## Crystals of space group Amm2: search for a given maximum zone-centre phonon frequency without LO shift

Goal: find among 10 crystals of space group Amm2 a crystal whose maximum zone-centre phonon frequency without LO shift is 754.98 cm⁻¹, within 20.00 cm⁻¹. Each candidate was calculated separately with SevenNet-l3i5 in SevenNet 0.13.0. From earlier calculations we had the following values of mean nearest-neighbour distance for the candidates.

| candidate | mean nearest-neighbour distance (Å) |
|---|---|
| SrCaTi2O6 | 2.0195 |
| SrHf2PbO6 | 2.1550 |
| Zn3CdS4 | 2.3691 |
| Sr2ZrSnO6 | 2.2228 |
| La3AlO6 | 2.1312 |
| Rh3OsB8 | 1.9766 |
| Al2Cu5Ag | 2.5966 |
| Co3Rh3W2 | 2.5580 |
| Zr2HfNbO8 | 2.0728 |
| ZrHf2NbO8 | 2.0593 |

The choice followed earlier results for crystals of space group Amm2, in which a larger mean nearest-neighbour distance was mostly accompanied by a lower maximum zone-centre phonon frequency without LO shift.

1. The search began with Al2Cu5Ag. Its maximum zone-centre phonon frequency without LO shift was 282.99 cm⁻¹.
2. The result fell short of the target, so we went to La3AlO6, whose mean nearest-neighbour distance of 2.1312 Å is smaller. It gave 552.25 cm⁻¹.
3. The value was below the target. We moved to a smaller mean nearest-neighbour distance and took Rh3OsB8 (1.9766 Å), which gave 830.38 cm⁻¹.
4. A linear estimate gave about 2.0185 Å for the mean nearest-neighbour distance. The closest candidate left was SrCaTi2O6, with 2.0195 Å, and it came out at 746.76 cm⁻¹.

This crystal met 754.98 cm⁻¹, which ended the search after four runs.